Target: a longitudinal speed of sound of 3.2 km/s, within 0.1 km/s. The candidates are 9 crystals of space group P2/m. Their longitudinal speed of sound is calculated one by one with SevenNet-0 in SevenNet. Earlier calculations give the volume per atom of each candidate. The table lists them.

```
candidate    volume per atom (Å³)
ZrHf3O8                     12.87
In6CoCu2Au3                 21.10
Fe2Ni4CuPt                  11.83
Mg2ZnCd3S6                  19.84
Mg3CdO4                     10.76
HfTiO                       13.66
Ni2PdPt                     13.50
Hf2SiGeO8                   10.74
Cu2AgPt                     14.51
```

Earlier results for crystals of space group P2/m show a trend. Those with a larger volume per atom mostly have a lower longitudinal speed of sound. This guides the choice. The rule applies only to crystals of space group P2/m.

Cu2AgPt is calculated first. Its longitudinal speed of sound is 4.1 km/s.

The result is above the target. So a crystal with a larger volume per atom comes next: Mg2ZnCd3S6, at 19.84 Å³. It yields 4.1 km/s.

Too high. The next pick is In6CoCu2Au3, whose volume per atom is larger, at 21.10 Å³. The result is 3.2 km/s.

This crystal is the one sought. The search ends.